Films that contain sulfur: screening by electron affinity

This section searches 15 films that contain sulfur for one whose electron affinity is 4.474 eV, within 0.070 eV. Each candidate is calculated separately with r2SCAN in VASP. These calculations used structures relaxed in advance with PBE. The table below lists the band gap of each candidate as obtained in earlier calculations.

```json
[
  {"candidate": "Cd2TeS(11-20)", "crystal structure": "–", "film": "8 Å, Te at the surface", "band gap (eV)": 2.2},
  {"candidate": "BiSI(010)", "crystal structure": "Pnma", "film": "6.2 Å", "band gap (eV)": 1.8},
  {"candidate": "BaSeS(010)", "crystal structure": "Cc", "film": "7.4 Å", "band gap (eV)": 1.4},
  {"candidate": "SnPb2SeS2(11-20)", "crystal structure": "P3m1", "film": "4.3 Å", "band gap (eV)": 1.7},
  {"candidate": "GeSnTeS(010)", "crystal structure": "Cm", "film": "8.4 Å", "band gap (eV)": 1.0},
  {"candidate": "PtS(101)", "crystal structure": "P4_2/mmc", "film": "18.3 Å", "band gap (eV)": 0.6},
  {"candidate": "RuGeS(100)", "crystal structure": "Pmn2_1", "film": "5.9 Å", "band gap (eV)": 0.2},
  {"candidate": "BaAg2S2(10-11)", "crystal structure": "P-3m1", "film": "13.5 Å", "band gap (eV)": 1.3},
  {"candidate": "ZnS(11-20)", "crystal structure": "R3m", "film": "5.8 Å", "band gap (eV)": 3.1},
  {"candidate": "Al2CS(11-20)", "crystal structure": "P3m1", "film": "6.9 Å", "band gap (eV)": 1.9},
  {"candidate": "GaCuSeS(010)", "crystal structure": "Cc", "film": "11.7 Å", "band gap (eV)": 1.3},
  {"candidate": "KSbS2(001)", "crystal structure": "C2/c", "film": "11.9 Å", "band gap (eV)": 1.7},
  {"candidate": "Pb6SeS5(010)", "crystal structure": "C2/m", "film": "19.2 Å", "band gap (eV)": 0.5},
  {"candidate": "Cd2SeS(11-20)", "crystal structure": "R-3m", "film": "7.9 Å", "band gap (eV)": 0.6},
  {"candidate": "CuAsS(010)", "crystal structure": "Pnma", "film": "5.7 Å", "band gap (eV)": 1.1}
]
```

For films that contain sulfur, a larger band gap has in earlier results usually been accompanied by a smaller electron affinity. The next candidate was selected accordingly. For the first candidate, Cd2TeS(11-20), the electron affinity comes out as 3.725 eV. To raise the result, a candidate with a smaller band gap is selected: GaCuSeS(010) (1.3 eV), giving 4.100 eV. The straight line through the two latest results indicates a band gap of about 0.4 eV. Among those left, Pb6SeS5(010), at 0.5 eV, is nearest. It yields 3.978 eV. For Pb6SeS5(010), the value departs from the target against the expected trend. This shows that other factors besides the band gap play a part. The search continues. To raise the result, a candidate with a smaller band gap is selected: RuGeS(100) (0.2 eV), giving 4.460 eV. Its value lies within the tolerance, and it is thus the crystal sought.